# Data for crystals that contain magnesium: locating a given formation energy

A formation energy of -0.825 eV/atom, to within 0.030 eV/atom, is sought among 12 crystals that contain magnesium. Each candidate in turn is calculated with PBE in VASP 6.6.1. Values of the mean nearest-neighbour distance for all candidates, obtained in earlier calculations, are collected in the table below.

| candidate | structure | mean nearest-neighbour distance (Å) |
|---|---|---|
| Mg3Cd5Te8 | Cm | 2.8351 |
| MgZn3Se4 | P-43m | 2.5031 |
| Mg3Sn | P6_3/mmc | 3.1547 |
| YMgAuPb | F-43m | 3.1334 |
| MgZn3Se4 | Pmm2 | 2.4982 |
| Ca3MgSi2 | Pn-3m | 3.0336 |
| MgSnO2 | P-6m2 | 2.2620 |
| Mg2ZnHgTe4 | R3m | 2.7767 |
| RbMg2AsS | I-4m2 | 2.6067 |
| MgCuSeS | Pmm2 | 2.3644 |
| MgAlInS4 | Imma | 2.4785 |
| Mg3Cd3Se2S4 | P3m1 | 2.5255 |

In earlier results for crystals that contain magnesium, a higher formation energy was mostly found where the mean nearest-neighbour distance was larger. This relation, limited to crystals that contain magnesium, is used to select candidates.

1. The first candidate is RbMg2AsS, with a formation energy of -0.793 eV/atom.
2. Since the result exceeds the target, MgZn3Se4 (P-43m) is chosen next for its smaller mean nearest-neighbour distance of 2.5031 Å. Its value is -0.834 eV/atom.

This crystal matches the target within the tolerance and is the one sought.